Target: a density of 6.56 g/cm³, within 0.10 g/cm³. The candidates are 10 crystals of space group C2. Their density is calculated one by one with PBE+D3(BJ) in GPAW.

Each candidate's mean atomic mass is given in the following table.

| candidate | mean atomic mass (u) |
|---|---|
| SeS11 | 36.0 |
| Se5O | 68.5 |
| TaNbCl8 | 55.7 |
| TiRhCl6 | 45.4 |
| SiSnPb2Cl12 | 61.7 |
| TeSe2 | 95.2 |
| Te5Se | 119.5 |
| Nb2BiSbCl16 | 54.2 |
| AgSbP2Se6 | 76.5 |
| SiGe3C2O4 | 33.4 |

The candidates are crystals of space group C2. For such crystals of space group C2, earlier results link a higher mean atomic mass with a higher density in most cases. The choice relies on this link. The opening candidate is TiRhCl6, with a result of 3.43 g/cm³. The value falls short. A higher mean atomic mass should help. TeSe2 has 95.2 u and gives 6.04 g/cm³. The result is below the target. So a crystal with a higher mean atomic mass comes next: Te5Se, at 119.5 u. It yields 6.53 g/cm³. That is the crystal looked for. No further candidates are needed.